**Finding the biaxial strain in the (001) plane that gives Cd2Sb2O7 (Fd-3m) the wanted density**

At which biaxial strain in the (001) plane does the density of Cd2Sb2O7 (Fd-3m) reach 6.84 g/cm³, within 0.01 g/cm³? We answered this with calculations using PBE in VASP. The available runs are restricted to -3, -2, -1 and 0 %, and intermediate settings were not computed.

The first run, at 0 %, gives 6.76 g/cm³. The value so far is too low, and since stretching a crystal usually lowers its density, the next run moved to -1 %, which gave 6.85 g/cm³. This is within the tolerance, which ends the search after two runs.